# Searching films with (11-20) faces that contain phosphorus for a target electron affinity

Which of 14 films with (11-20) faces that contain phosphorus had an electron affinity of 4.667 eV, within 0.080 eV? To find out, we calculated the electron affinity of one candidate at a time, using HSE06@PBE in GPAW. The structures used here came from an earlier relaxation with PBE. We began by looking up the band gap of each candidate, which earlier calculations had already provided. These values are collected here.

| candidate | crystal structure | film | band gap (eV) |
|---|---|---|---|
| AlGa2As2P(11-20) | P3m1 | 6.0 Å | 1.0 |
| AlInP2(11-20) | R3m | 4.1 Å | 2.8 |
| Li4CdP2(11-20) | R-3m | 4.4 Å | 2.0 |
| InP(11-20) | wurtzite | 6.3 Å | 1.9 |
| K2Pb2SbP(11-20) | P3m1 | 4.4 Å | 1.3 |
| In3AsP2(11-20) | P3m1 | 6.4 Å | 1.2 |
| GaAlP2(11-20) | R3m | 9.7 Å | 1.7 |
| B2PN(11-20) | R3m | 8.7 Å | 1.2 |
| AlGaInP3(11-20) | P3m1 | 6.0 Å | 1.3 |
| GaBPN(11-20) | R3m | 4.8 Å | 1.4 |
| AlGaSbP(11-20) | R3m | 8.3 Å | 1.5 |
| AlGa2AsP2(11-20) | P3m1 | 7.9 Å | 1.9 |
| AlIn2AsP2(11-20) | P3m1 | 8.3 Å | 2.0 |
| InBSbP(11-20) | P3m1 | 3.9 Å | 1.5 |

Our choice was guided by earlier results for films with (11-20) faces that contain phosphorus. In those, a larger band gap had mostly come with a smaller electron affinity.

We started with InBSbP(11-20). Its electron affinity was 4.010 eV. We were below the target. Following the rule of thumb, we tried AlGa2As2P(11-20), whose band gap of 1.0 eV is smaller. The result was 4.648 eV. The value lay within the tolerance, so this crystal was the one, and the search was complete after two runs.